What isotropic strain brings the pressure of SnO (P4/nmm) to -0.9 GPa, within 0.1 GPa? This was settled by calculations with PBE+D3(BJ), using the unnamed plane-wave code. The answer has to be looked for among +0.6, +1.2, +2.4 and +3 %, since runs are possible at these settings only.

The search was started at +3 %, where -3.6 GPa was obtained. The run so far gave a value that is too low, and compressing the lattice raises the pressure. This points towards +1.2 %, which was run next and gave -1.7 GPa.

A straight line through the last two runs reaches the target at about +0.44 %. The nearest available setting, +0.6 %, was run next and gave -0.9 GPa. The target of -0.9 GPa is met within the tolerance, so no further runs were needed.